**Searching crystals of two elements for a target minimum direct gap**

The task is to find, among 11 crystals of two elements, the one with a minimum direct gap of 8.509 eV within 0.100 eV. Calculations with r2SCANh in VASP 6.6.1 treat the candidates one by one. Before these calculations, a relaxation with HSE06+D3 fixed the crystal structures.

The table below gives the known mean atomic mass for all candidates.

| candidate | structure | mean atomic mass (u) |
|---|---|---|
| SnS2 | P2_1/c | 60.94 |
| GaSe | R3m | 74.35 |
| HgS | P3_221 | 116.33 |
| GaS | R-3m | 50.89 |
| SiS2 | P2_1/c | 30.74 |
| GeS2 | P2_1/c | 45.58 |
| AsCl5 | C2/m | 42.03 |
| SiS2 | CdI2 type | 30.74 |
| HgCl2 | Pnma | 90.50 |
| CO2 | rutile | 14.67 |
| Sb2Te3 | R-3m | 125.26 |

Earlier results for crystals of two elements show that those with a higher mean atomic mass mostly have a smaller minimum direct gap. This guides the choice of candidates.

The first candidate is HgCl2. Its minimum direct gap is 4.137 eV. Since the value lies below the target, the search picks SiS2 (P2_1/c), whose mean atomic mass of 30.74 u is lower. It gives 4.473 eV. The value is too low, so CO2, with a lower mean atomic mass of 14.67 u, comes next and gives 8.496 eV. This crystal is the one the search looks for, so the search stops here.